# Which of the crystals with the half-Heusler structure that contain fluorine meets the lattice parameter a requirement

This memo describes a search among 12 crystals with the half-Heusler structure that contain fluorine for a crystal whose lattice parameter a is 5.7061 Å, within 0.0500 Å. Each candidate is calculated in turn with PBEsol in VASP.

Each candidate's mean atomic mass is already available and is shown in the table below.

| candidate | mean atomic mass (u) |
|---|---|
| ZnHF | 28.5 |
| HfNF | 70.5 |
| SnNF | 50.6 |
| SnAsF | 70.9 |
| PbHF | 75.7 |
| BaIF | 94.4 |
| LaOF | 58.0 |
| TiNF | 27.0 |
| BaHF | 52.4 |
| SrHF | 35.9 |
| MgHF | 14.8 |
| ZrNF | 41.4 |

The selection is guided by a trend seen in earlier results for crystals with the half-Heusler structure that contain fluorine: a higher mean atomic mass mostly comes with a larger lattice parameter a. The first candidate is ZrNF, and its lattice parameter a comes out at 5.1534 Å. That is too low. A candidate with a higher mean atomic mass is needed, so LaOF (58.0 u) comes next and gives 5.6898 Å. This crystal meets the requirement, and the search ends here.